Search over biaxial strain in the (001) plane for a chosen density of states near the Fermi level of BaPd2Sb2 (P4/mmm)

The aim was to find the biaxial strain in the (001) plane at which the density of states near the Fermi level of BaPd2Sb2 (P4/mmm) reached 0.342 states/eV per atom, within 0.004 states/eV per atom. This was determined by calculations with r2SCAN in VASP 6.6.1. At no setting other than -2, -1, 0, +1 and +2 % was a run possible.

The search began at 0 %, where the calculation gave 0.367 states/eV per atom. The value lay above the target. Since a single run gave no direction, a second was made at -1 %, giving 0.416 states/eV per atom. The previous step had gone the wrong way. With the direction reversed, the next run at +1 % gave 0.343 states/eV per atom. This lay within the tolerance, and no further settings were tried.